Choosing among crystals that contain lutetium by their band gaps

The task is to find, among 13 crystals that contain lutetium, one whose band gap is 2.839 eV to within 0.200 eV. Each candidate is calculated separately with rSCAN in VASP. These calculations use structures that had already been relaxed with PBE.

We already know the mean atomic mass of each candidate. The values are these:

| candidate | structure | mean atomic mass (u) |
|---|---|---|
| LuTaO4 | P-4m2 | 70 |
| LuFeBi2O6 | R3 | 74 |
| Cs2LiLuCl6 | Fm-3m | 66 |
| LaLuO3 | P3m1 | 72 |
| Lu2GaInO6 | P-6m2 | 63 |
| LuAlO3 | R3c | 50 |
| LaLuY2O6 | Cm | 59 |
| LuGaO3 | I4/mcm | 59 |
| LuTaN2F2 | P-4m2 | 70 |
| LuBiO3 | I4/mcm | 86 |
| LuYO3 | P3m1 | 62 |
| LuAlO3 | I4/mcm | 50 |
| Lu2ZrS2N2 | P-6m2 | 76 |

Among crystals that contain lutetium, a higher mean atomic mass mostly goes with a smaller band gap, according to earlier results. We use this to choose the next candidate.

1. The first candidate is LuAlO3 (R3c), with a band gap of 5.934 eV.
2. Since the value is too high, we choose Cs2LiLuCl6, whose mean atomic mass is higher, at 66 u. Its result is 5.886 eV.
3. This is too high, so the next candidate should have a higher mean atomic mass: LuBiO3, with 86 u. It gives 0.000 eV.
4. A straight line through the last two results puts the target at a mean atomic mass of about 76 u. Among the remaining candidates, Lu2ZrS2N2 comes nearest, with 76 u, and gives 1.210 eV.
5. To bring the value up, we pick a crystal whose mean atomic mass is lower: LuTaO4, at 70 u. The result is 2.878 eV.

This crystal meets the target of 2.839 eV within the tolerance, so it is the one we wanted.